## A target density of states near the Fermi level among films that contain calcium

Goal: find, among 14 films that contain calcium, a crystal whose density of states near the Fermi level is 1.46 states/eV per atom within 0.03 states/eV per atom. Calculations use r2SCAN in VASP, one candidate at a time. Previous calculations give these mean nearest-neighbour distances for the candidates.

```
candidate	crystal structure	film	mean nearest-neighbour distance (Å)
CaPd2Ge2(100)	I4/mmm	8.5 Å	2.58
CaSiGe(11-20)	R3m	11.7 Å	2.61
CaBi2(001)	Cmcm	6.8 Å	3.24
SrCaN(110)	P2/m	9.5 Å	2.41
CaCdPb(10-10)	P-62m	20.0 Å	3.09
CaAg(001)	Cmcm	13.7 Å	2.98
CaHg(110)	CsCl type	15.8 Å	3.22
Ca2GeSn(010)	Amm2	9.3 Å	2.90
CaN2(100)	I4/mmm	8.9 Å	1.62
CaSi2(11-20)	R-3m	5.8 Å	2.56
CaAs(10-10)	P-62m	11.3 Å	2.80
Ca3Au(010)	Pnma	14.6 Å	3.00
SrCa3(111)	Cu3Au type	6.4 Å	3.86
CaIn2(11-20)	P6_3/mmc	4.9 Å	3.03
```

Within films that contain calcium, earlier results mostly pair a larger mean nearest-neighbour distance with a higher density of states near the Fermi level. The selection follows this.

First candidate: CaHg(110), with a density of states near the Fermi level of 0.61 states/eV per atom. Below target, so the next pick is SrCa3(111), whose mean nearest-neighbour distance, 3.86 Å, is larger. Result: 1.47 states/eV per atom. That matches the target within tolerance, and the search ends with this crystal.